# The density of states near the Fermi level of crystals that contain antimony and the search for a target value

Among 8 crystals that contain antimony, the aim was to find one with a density of states near the Fermi level of 0.392 states/eV per atom, within 0.010 states/eV per atom. Each candidate was calculated separately with RPBE in GPAW. The atomic positions and cell shapes came from an earlier relaxation with PBEsol. The table below gives the mean atomic mass of every candidate, which was known before the search.

| candidate | mean atomic mass (u) |
|---|---|
| NiSbTe4 (P2/m) | 115.1 |
| AlGa2Sb2P (P3m1) | 73.5 |
| CuSbS2 (R-3m) | 62.4 |
| CuAgPdSb (P3m1) | 99.9 |
| Ga2InSb2As (P3m1) | 95.5 |
| Rb2SbBr6 (Fm-3m) | 85.8 |
| B2SbN (R3m) | 39.3 |
| Mo2SbS2 (P2_1/m) | 75.6 |

Since earlier results for crystals that contain antimony mostly paired a higher mean atomic mass with a higher density of states near the Fermi level, this was used to decide which candidate to try.

The first candidate was AlGa2Sb2P, with a calculated density of states near the Fermi level of 0.037 states/eV per atom. This was too low, so a crystal with a higher mean atomic mass was chosen next: NiSbTe4, whose mean atomic mass was 115.1 u. It gave 0.586 states/eV per atom. A linear estimate based on the last two results gave a mean atomic mass of about 100.4 u. The closest remaining candidate, CuAgPdSb at 99.9 u, gave 0.389 states/eV per atom. The result was within the tolerance, so this crystal was the one looked for.